Which of 11 crystals that contain oxygen has a volume per atom of 11.32 Å³, within 0.40 Å³? We calculate the volume per atom for one candidate at a time, using SevenNet-0 in SevenNet. The following table lists the mean atomic mass of the candidates, which is already known.

```
candidate	mean atomic mass (u)
GeSn3O8 (Pmmm)	46.4
Ba2BiSbO6 (R-3)	70.1
BaRu2SnO6 (Imm2)	55.4
MgCuO2 (P-6m2)	30.0
Sr2Ti2Bi2OF2 (I4/mmm)	82.5
SrZr2SnO6 (P4/mmm)	48.5
La2AlRuO6 (R-3)	50.2
BiBrO (Pnma)	101.6
MgO (zinc blende)	20.2
HfTi2NbPb4O12 (Amm2)	69.4
Mg6ZnO7 (R-3m)	23.1
```

For crystals that contain oxygen, earlier results show that the mean atomic mass and the volume per atom mostly rise together. So a higher mean atomic mass points to a larger volume per atom. I chose candidates with this in mind.

1. We start with Ba2BiSbO6. The result is 16.25 Å³.
2. The value is too high, so the next crystal needs a lower mean atomic mass. We try GeSn3O8 (46.4 u) and get 11.90 Å³.
3. The result is above the target. The next candidate should have a lower mean atomic mass. We choose MgCuO2, at 30.0 u. It gives 11.28 Å³.

The value is close enough to 11.32 Å³. This crystal is the answer.